Runs with PBEsol in VASP are used to locate the biaxial strain in the (100) plane at which the volume per atom of PtRhMo2 (Pmm2) equals 14.729 Å³, within 0.020 Å³. Runs can be set up at -1.6, -0.8, 0, +0.8 and +1.6 %. Intermediate settings are not possible.

At -0.8 % the first run gives 14.550 Å³. With the value too low, +0.8 % is taken next, since stretching a crystal usually gives it more volume. Obtained: 14.737 Å³. The target was 14.729 Å³, and this result is within tolerance. Done. Interpolation between runs puts exactly 14.729 Å³ at about +0.732 %.